Search among crystals of space group P4_2/mnm for a wanted maximum zone-centre phonon frequency without LO shift

We searched 11 crystals of space group P4_2/mnm for one with a maximum zone-centre phonon frequency without LO shift of 494 cm⁻¹, within 20 cm⁻¹, calculating the maximum zone-centre phonon frequency without LO shift of each candidate in turn with PBEsol in VASP 6.6.1.

Before the search began, we collected the bulk modulus of each candidate from earlier calculations, as shown in the table.

| candidate | bulk modulus (GPa) |
|---|---|
| MgO | 113.8 |
| AlN | 190.3 |
| ZnO | 132.5 |
| ZrO2 | 210.6 |
| HfO2 | 229.1 |
| CdO | 91.5 |
| GaP | 77.8 |
| InP | 61.1 |
| AlAs | 65.8 |
| NiF2 | 127.8 |
| TiO2 | 227.3 |

Previous results for crystals of space group P4_2/mnm pointed to a higher maximum zone-centre phonon frequency without LO shift in those with a higher bulk modulus, and this served as the guide for the search.

We started with TiO2, which gave 794 cm⁻¹. That was too high, so a crystal with a lower bulk modulus came next: MgO, whose bulk modulus was 113.8 GPa. It gave 608 cm⁻¹. Because the last result was too high, AlAs, with a lower bulk modulus of 65.8 GPa, was calculated next and gave 374 cm⁻¹. From the last two results, a linear estimate pointed to a bulk modulus of about 90.4 GPa. Among the remaining candidates, CdO was closest, with 91.5 GPa, and its result was 489 cm⁻¹. This was the crystal we had been looking for, and the search ended there.